**Search over thickness of a film with (001) faces for a target electron affinity of HfO2 (P2_1/c)**

The question addressed is at which thickness of a film with (001) faces the electron affinity of HfO2 (P2_1/c) reaches 2.751 eV, within 0.008 eV. This is answered by r2SCAN calculations in the unnamed code. The choice of setting is confined to 5.3, 7.9, 10.6 and 13.2 Å, as runs cannot be performed anywhere else.

A first run was made at 10.6 Å, giving 2.767 eV. The result is too high. Since one run does not show which way to go, a second run was made at 7.9 Å, giving 2.748 eV. The tolerance is met, so the search is ended here.